Exercise: a search through crystals that contain nitrogen for a chosen band gap

We have 12 crystals that contain nitrogen and want the one with a band gap of 1.6 eV, allowing 0.1 eV. The band gap is calculated with HSE06 in the unnamed plane-wave code for one candidate at a time. All calculations start from structures relaxed beforehand with PBEsol. The following table gives the known mean atomic mass for each candidate.

```
candidate           mean atomic mass (u)
YScAlN3 (P3m1)                      33.8
GaInSbN (R3m)                       80.1
GaIn3N4 (R3m)                       58.8
Zr3Si3N8 (P-6)                      33.6
Sc3Ga2N5 (Immm)                     34.4
AlBN2 (Cm)                          16.5
Y2AlGa2N5 (I-4m2)                   41.4
ScAlN2 (P4/mmm)                     25.0
ScIn4SbAs5N (P3m1)                  84.6
LaNiBN (P4/nmm)                     55.6
VCo3N (P4/mmm)                      48.3
CrWN2 (R-3m)                        66.0
```

Earlier results for crystals that contain nitrogen show that those with a higher mean atomic mass mostly have a smaller band gap. We use this to guide the choice.

For LaNiBN, our first candidate, the calculation gives 0.0 eV. That is too low, so the next candidate should have a lower mean atomic mass: Zr3Si3N8, with 33.6 u. It gives 3.2 eV. Drawing a straight line through the last two points, we expect the target at a mean atomic mass of about 44.6 u. We pick Y2AlGa2N5, whose mean atomic mass of 41.4 u is nearest, and get 2.1 eV. The last two results, joined by a straight line, point to a mean atomic mass of about 44.9 u. Among those left, VCo3N is closest at 48.3 u. It gives 0.0 eV. This is where the search stops without a match. Going by the results so far and the rule we used to pick candidates, the crystal we want should have a mean atomic mass between 41.4 u and 48.3 u. None of the untried candidates falls in that window. The closest we got was Y2AlGa2N5, with 2.1 eV.